To find a crystal with a band gap of 3.46 eV, within 0.10 eV, among 10 crystals that contain magnesium, the candidates are calculated successively with PBE in Quantum ESPRESSO. Prior to these calculations, all structures were relaxed with PBEsol.

Each candidate is listed below with its mean atomic mass, which does not need to be calculated.

| candidate | mean atomic mass (u) |
|---|---|
| Mg2ZnO3 (P-3m1) | 27.0 |
| MgV3Cu3Pd (P4mm) | 59.3 |
| MgZn3Hg2Se6 (P1) | 91.3 |
| RbLaMg4As4 (P2/m) | 62.1 |
| Mg2Pt (P6_222) | 81.2 |
| Mg2Ni (P6_222) | 35.8 |
| MgZnO2 (Cm) | 30.4 |
| MgO (P4_2/mnm) | 20.2 |
| Mg4ZnCdO6 (P-3m1) | 30.9 |
| CaMgAsI (Pmm2) | 66.6 |

Among crystals that contain magnesium, a higher mean atomic mass has in earlier results mostly gone together with a smaller band gap. The search draws on this tendency.

The first candidate is Mg2Ni, for which the band gap comes out as 0.00 eV. This result is too low, so a crystal with a lower mean atomic mass is taken next: MgO, with a mean atomic mass of 20.2 u. It gives 3.51 eV. This crystal is therefore the one sought, and the search ends.